Which of the crystals that contain tungsten comes closest to the target density of states near the Fermi level

We set out to find which of 12 crystals that contain tungsten has a density of states near the Fermi level of 0.557 states/eV per atom, within 0.020 states/eV per atom, calculating the density of states near the Fermi level with PBEsol in the unnamed code for one candidate at a time. Below, each candidate appears with its mean atomic mass, which was available from the outset.

| candidate | mean atomic mass (u) |
|---|---|
| TaW2Mo (P4/mmm) | 161.15 |
| V3W5 (Im-3m) | 134.00 |
| Ti2WSi6 (C222) | 49.79 |
| IrWO4 (Cmmm) | 73.34 |
| PtIrWMo (Pmmm) | 166.77 |
| TaWGe4 (P4/mmm) | 109.22 |
| WB4 (Immm) | 45.42 |
| TiWSiC3 (P3m1) | 49.30 |
| Ti2NbWSi4 (Pmm2) | 60.60 |
| CoW7 (Cmmm) | 168.23 |
| Al4W5 (P-3m1) | 114.13 |
| W6Si2Ge (P-62m) | 136.87 |

Within crystals that contain tungsten, earlier results show the mean atomic mass and the density of states near the Fermi level rising together for the most part, with a higher mean atomic mass mostly meaning a higher density of states near the Fermi level, and this informed the order of the search.

1. A first calculation, for PtIrWMo, yielded a density of states near the Fermi level of 0.605 states/eV per atom.
2. Since the value lay above the target, the next candidate was W6Si2Ge, which has a lower mean atomic mass of 136.87 u, and its calculation returned 0.600 states/eV per atom.
3. The result was too high. We therefore chose a candidate with a lower mean atomic mass, V3W5 with 134.00 u, and obtained 0.529 states/eV per atom.

No crystal matching the target of 0.557 states/eV per atom was found. According to the rule that steered the search and the values computed so far, the wanted crystal would have a mean atomic mass somewhere between 134.00 u and 136.87 u, and the untried candidates all lie outside this window. The result closest to it was V3W5's, at 0.529 states/eV per atom, after three runs in all.